On the choice of biaxial strain in the (11-20) plane for a given in-plane stress of Al2AsP (P3m1)

Calculations with PBE, performed in GPAW, are used to determine the biaxial strain in the (11-20) plane at which the in-plane stress of Al2AsP (P3m1) equals 1.789 GPa to within 0.400 GPa. Calculations are available only at the following settings: -2.4, -1.2, +1.2 and +2.4 %.

A first calculation is made at −1.2 % and returns −1.851 GPa.
The result up to this point is too low. Given that more stretching needs more tensile stress, the setting +1.2 % is examined next. It gives 1.820 GPa.
This agrees with the target of 1.789 GPa within the tolerance, and the search ends after two runs.